The target is a formation energy of -0.126 eV/atom, with a tolerance of 0.030 eV/atom. There are 14 crystals that contain mercury to choose from. Each formation energy comes from a PBEsol calculation in VASP 6.6.1.

Each candidate has a known mean nearest-neighbour distance from previous calculations. The table shows these values.

```
candidate    structure  mean nearest-neighbour distance (Å)
Cu2HgSnTe4        Ama2                                 2.62
Mg6CdHgF16        C2/m                                 2.01
ZnHg4S5          I-4m2                                 2.49
Zn5HgSe6            Pm                                 2.45
Li4HgP2           R-3m                                 2.47
HgCdSe2             Cm                                 2.65
Mg2HgSe2S        I-4m2                                 2.53
Cd4Hg2TeSe5       P3m1                                 2.66
CdHg2Se3            C2                                 2.55
GaAgHg2SeS3         Cm                                 2.40
Hg2SeS           P-4m2                                 2.58
Ac2ZnHg        Heusler                                 3.39
MgHgS2             R3m                                 2.47
NaNdMgHg         F-43m                                 3.24
```

Candidates are chosen with one trend in mind. In earlier results for crystals that contain mercury, those with a larger mean nearest-neighbour distance mostly show a higher formation energy.

The search starts with Li4HgP2. The result is -0.531 eV/atom.

This lies below the target. Next is HgCdSe2, whose mean nearest-neighbour distance is larger, at 2.65 Å. Its result is -0.372 eV/atom.

The value is too low. The next crystal, Cd4Hg2TeSe5, has a larger mean nearest-neighbour distance of 2.66 Å. The result is -0.411 eV/atom.

The result for Cd4Hg2TeSe5 moved away from the target, against the rule of thumb. So the mean nearest-neighbour distance is not all that counts. The search goes on. To raise the value, a larger mean nearest-neighbour distance was needed. NaNdMgHg, with a mean nearest-neighbour distance of 3.24 Å, came next and gave -0.127 eV/atom.

This crystal reaches -0.126 eV/atom within the tolerance. The search stops here.